Crystals that contain nitrogen: screening by band gap

Using GLLB-SC in GPAW 26.7.0, candidates from 12 crystals that contain nitrogen are calculated one after the other until one has a band gap within 0.2 eV of 2.4 eV. The geometries used here come from an earlier relaxation with rev-vdW-DF2.

For guidance, the table gives the known mean atomic mass of every candidate.

```
candidate  structure  mean atomic mass (u)
Ge2NF         Pmn2_1                 44.57
GaB3PN3         Pmm2                 21.89
AlIn2N3         Cmcm                 49.77
GaN             Fmm2                 41.87
BN              Fmm2                 12.41
AlB2N3          Amm2                 15.10
B6PN5            R32                 13.82
AlBN2           Pmmn                 16.45
AlBN2          P-3m1                 16.45
FeTe2C2N2       C2/m                 51.87
B8AsN7          Fmm2                 16.22
AlB2N3          Cmcm                 15.10
```

Previous data on crystals that contain nitrogen link a higher mean atomic mass to a smaller band gap in most cases, and that steers which candidate comes next.

Starting with FeTe2C2N2, the result is 1.4 eV. With the value too low, GaN comes next for its lower mean atomic mass of 41.87 u, and it gives 2.0 eV. Below target, so the next pick is GaB3PN3, whose mean atomic mass, 21.89 u, is lower. Result: 2.7 eV. No crystal found for the target of 2.4 eV. According to the guiding rule and the results collected, a suitable crystal would have its mean atomic mass somewhere from 21.89 u to 41.87 u. None of the remaining untried candidates has a mean atomic mass in that window. Closest was GaB3PN3, at 2.7 eV.